Which of 12 crystals that contain palladium reaches a shear modulus of 33 GPa within 2 GPa? I address this with SevenNet-l3i5 calculations in SevenNet, one candidate after another.

The formation energy of each candidate is known from earlier calculations and is listed in the table below.

```
candidate	structure	formation energy (eV/atom)
CaPd2AsP	P4mm	-0.791
FePd6Pt	P4/mmm	-0.009
MnCoNi3Pd3	Pmm2	-0.040
Co3PdSi8	Cmmm	-0.431
Ni2Pd2SiGe	P-6	-0.552
Al4CoNiPd2	I4mm	-0.719
CoPd3	Cu3Au type	0.041
Ni6Pd2Si3Ge	Pm	-0.508
Au2PdPt12	C2/m	0.003
PdPtTe2	P-3m1	-0.316
Pd3IrSi4	Pm	-0.582
VNi2Pd3Si3	Amm2	-0.545
```

Earlier results for crystals that contain palladium show that those with a higher formation energy mostly have a higher shear modulus. I use this trend to guide the choice of the next candidate.

The first candidate is CoPd3, for which I obtain 68 GPa. Too high. A crystal with a lower formation energy comes next, namely Ni2Pd2SiGe at −0.552 eV/atom, which gives 40 GPa. Drawing a straight line through the two most recent results, I place the target at a formation energy of about −0.700 eV/atom. Among those left, Al4CoNiPd2 (−0.719 eV/atom) lies nearest and gives 32 GPa. This crystal is the one sought, as its value is close enough to 33 GPa to meet the tolerance.